### Finding the biaxial strain in the (001) plane that gives Zn2SiGeN4 (P2_1) a chosen volume per atom

For Zn2SiGeN4 (P2_1), we look for the biaxial strain in the (001) plane at which the volume per atom comes to 11.59 Å³, within 0.05 Å³. Each run is a calculation with MACE-MPA-0 in MACE. Calculations are available only at the following settings: -3, -1.5, 0, +1.5 and +3 %.

We start at -1.5 % and obtain 11.02 Å³. The value so far is too low. Since stretching a crystal usually gives it more volume, the next setting should lie on the side this indicates, so we try 0 %. It gives 11.23 Å³. From a straight line through the two most recent results, the target lies at about +2.6 %. So the next run is at +3 %, the nearest available setting. It gives 11.69 Å³. Since the target falls between the values at 0 % and +3 %, we try +1.5 %, which lies between them, and obtain 11.45 Å³. Neither +1.5 % nor +3 % reaches 11.59 Å³ within the tolerance, although the target lies between their results and no setting lies between them. We therefore report +3 %, with 11.69 Å³, as the closest. Linear interpolation suggests the target would be met at about +2.4 %.